Selecting from crystals that contain zirconium by maximum zone-centre phonon frequency without LO shift

The aim was to find, among 12 crystals that contain zirconium, a crystal with a maximum zone-centre phonon frequency without LO shift of 397 cm⁻¹ within 20 cm⁻¹. Calculations used PET-OMat-S in UPET, one candidate after another.

Earlier calculations give the bulk modulus of every candidate. These values are listed below.

```
candidate    structure  bulk modulus (GPa)
Zr3Hf2N5          Immm               242.2
ZrFe3Mo3Ge6       Cmm2               158.0
ZrTiNi2Si4          Pm               149.4
ZrHfMo2Si2      Pmc2_1               177.4
Zr5Si2C3          R-3m               153.9
ZrNbW2N4          Pmm2               330.5
SrZrZn4Sb4        P2/m                49.8
ZrAg5            F-43m                95.0
ZrZn         CsCl type               104.4
ZrTi3Si4        Cmc2_1               142.2
Zr2NiPt           Amm2               150.3
MgZrTlAg         F-43m                73.6
```

Among crystals that contain zirconium, a higher bulk modulus mostly goes with a higher maximum zone-centre phonon frequency without LO shift, according to earlier results. This trend guided the search.

Zr3Hf2N5 was calculated first. It gives 502 cm⁻¹.

The value is too high. The next candidate, ZrHfMo2Si2, has a lower bulk modulus of 177.4 GPa and gives 392 cm⁻¹.

Its value matches 397 cm⁻¹ within the tolerance, so this crystal is the one we looked for.